This section finds the pressure at which WMoO6 (P4mm) has a lattice parameter a of 5.375 Å, within 0.002 Å. The runs use MACE-MPA-0 in MACE 0.3.16. Runs are available only at 0, 1.5, 3, 4.5 and 6 GPa.

The first setting is 0 GPa. It gives 5.407 Å.

The next run uses 3 GPa and gives 5.386 Å. This choice follows from the last result, which was too high, and from the fact that pressure usually shortens the lattice parameters.

A straight line through the last two runs reaches the target at about 4.6 GPa. The nearest setting available is 4.5 GPa. It gives 5.375 Å.

With this, the target is reached. Three runs were needed in total.